**Picking out one of the crystals that contain scandium by its band gap**

Here we have 9 crystals that contain scandium, and we want the one whose band gap is 0.901 eV, within 0.100 eV. We'll compute band gap candidate by candidate with OFR2 in VASP 6.6.1. The structures themselves were relaxed beforehand with r2SCAN.

We start from the mean atomic mass of each candidate, which is already known:

```
candidate          mean atomic mass (u)
Sc4Ga2Ge3O15 (Cc)                 32.38
ScPS2 (C2/c)                      35.01
ScTe (P6_3/mmc)                   86.28
ScAsS2 (C2/c)                     46.00
ScGa11Ge6O30 (P1)                 35.99
Sc8Te3Se5 (Imm2)                  71.08
Sc2GeO5 (C2/c)                    30.32
Sc7Ga5Ge6O30 (P1)                 32.90
ScTlAg2S4 (I-4)                   74.16
```

In crystals that contain scandium, the trend from earlier results is that the band gap is mostly smaller where the mean atomic mass is higher. We'll let that guide the choice.

We begin with Sc4Ga2Ge3O15 and get a band gap of 3.720 eV. The value being too high, the search turns to ScTlAg2S4, which has a higher mean atomic mass (74.16 u). Its calculated value is 0.912 eV. So the search stops here: this crystal is the one, found after two runs.